This search looked for the strain along [0001] under uniaxial stress that brought the elastic constant C44 of B2SbP (R3m) to 94.95 GPa, within 0.70 GPa, using PBEsol calculations in Quantum ESPRESSO. Runs were possible only at -3, -1.5, 0, +1.5 and +3 %.

The first run, at 0 %, gave 98.15 GPa. Since the result was too high and a single run did not show the direction, −1.5 % was tried next. The value there was 101.51 GPa. A straight line through the last two runs reached the target at about +1.4 %. The nearest available setting was +1.5 %, which gave 94.81 GPa. Since this lay within the tolerance, the search was complete.